Target: density of BP (wurtzite) equal to 4.1 g/cm³ within 0.1 g/cm³, varying share of P replaced by As. Method MS-B86bl, code VASP 6.6.1. The setting can only take the values 0, 25, 50, 75 and 100 %.

First run, at 0 %: 3.0 g/cm³. Too low at the extreme setting means the remaining settings are all on one side. The next run uses 50 % and returns 4.1 g/cm³. That is close enough to 4.1 g/cm³ to be within the tolerance, so no further runs are needed.